**Search for the biaxial strain in the (001) plane that gives Si5Ge3 (Pmm2) a target density**

The question is at which biaxial strain in the (001) plane the density of Si5Ge3 (Pmm2) reaches 3.492 g/cm³, within 0.008 g/cm³. Calculations with Tersoff in LAMMPS answer it. Runs are possible only at the following settings: 0, +1.5, +3 and +4.5 %.

The search starts at 0 %. The result is 3.550 g/cm³. The current value is too high. It is known that stretching a crystal usually lowers its density. The next setting is chosen on that basis. The run uses +1.5 %. It gives 3.491 g/cm³. This lies within the tolerance. The search ends after two runs. The exact target of 3.492 g/cm³ corresponds to about +1.47 %. This follows from interpolation between runs.